For WSeS (P3m1), the density should reach 8.607 g/cm³, within 0.010 g/cm³. The task is to find the biaxial strain in the (0001) plane at which this happens. Each run is a SevenNet-0+D3(BJ) calculation in SevenNet 0.13.0. Runs are possible only at the following settings: 0, +0.8, +1.6 and +2.4 %.

I started at 0 %. This gives 8.711 g/cm³. So far the result is too high. Since stretching a crystal usually lowers its density, the next setting should be +1.6 %. The run with +1.6 % gives 8.515 g/cm³. I drew a straight line through the last two results. It meets the target at about +0.85 %. The nearest setting is +0.8 %, which gives 8.614 g/cm³. This value is close enough to 8.607 g/cm³. No further runs are needed.